To find the biaxial strain in the (001) plane that gives HfTi2NbO8 (Cm) a mean nearest-neighbour distance of 1.9211 Å within 0.0006 Å, I ran PBE calculations in CP2K. We can only run the calculations at -0.75, 0, +0.75 and +1.5 %.

Run one, at 0 %: 1.9142 Å. The value so far is too low. Since stretching a crystal usually moves its atoms apart, the next run was +0.75 %, which gave 1.9190 Å. Still short of the target in the right direction. A run at +1.5 %, further on, gives 1.9214 Å. That is close enough to 1.9211 Å, so no further runs are needed.

Here are the runs, in the order in which they were made:

| strain (%) | mean nearest-neighbour distance (Å) |
|---|---|
| 0 | 1.9142 |
| 0.75 | 1.9190 |
| 1.5 | 1.9214 |